**Target mean nearest-neighbour distance of KMgSb (P4/nmm) and the corresponding biaxial strain in the (001) plane**

The aim is to establish, by PBE calculations in VASP 6.6.1, the biaxial strain in the (001) plane at which the mean nearest-neighbour distance of KMgSb (P4/nmm) equals 3.161 Å to within 0.002 Å. Runs are limited to -3, -2, -1 and 0 %, and no intermediate settings are available.

At -3 % the result is 3.131 Å.

The result stands too low, and stretching a crystal usually moves its atoms apart. On that basis -1 % is chosen next and gives 3.162 Å.

The result is within tolerance of the target of 3.161 Å, and the search closes here.

An interpolation between the results places an exact 3.161 Å at about -1.06 %.